# Finding a crystal with a given effective hole mass among crystals of 6 elements

The question is this. Which of 14 crystals of 6 elements has an effective hole mass of 2.080 mₑ, within 0.080 mₑ? The effective hole mass is calculated for one candidate at a time, with PBEsol in VASP 6.6.1.

For each candidate, the band gap has already been calculated. We collect these values here.

| candidate | structure | band gap (eV) |
|---|---|---|
| Mg5Cd2Hg3TeSeS8 | Pm | 0.31 |
| NaCa2LiSi2H2O8 | P1 | 4.75 |
| Li4H8IBr2ClO4 | Pm | 4.11 |
| AlGa2InSb2AsP | Cm | 0.37 |
| Li4TaNbVBiO12 | R3 | 1.58 |
| CsKAgBiI5Br | Imm2 | 0.67 |
| SnPbBiSbCl2O4 | Amm2 | 1.76 |
| CuAg2Se2C3SN3 | Cm | 1.80 |
| Ba2ZrHf2TiPb2O12 | Fmmm | 2.76 |
| Mg6Cd2Hg2TeSeS8 | Pm | 0.48 |
| CsKAgBiI2Br4 | I-4m2 | 0.84 |
| Rb2ZnCdH4I6O2 | P1 | 2.67 |
| Na6Mn2AsPC2O14 | Pm | 1.42 |
| Al2GaInSb2AsP | Cm | 0.55 |

Among crystals of 6 elements, a larger band gap mostly goes with a larger effective hole mass. We use this to guide the search. A first calculation, for Li4H8IBr2ClO4, gives an effective hole mass of 1.100 mₑ. The value is too low. A larger band gap is called for, so NaCa2LiSi2H2O8 comes next (4.75 eV). The result is 2.027 mₑ. This crystal meets the requirement, and the search ends.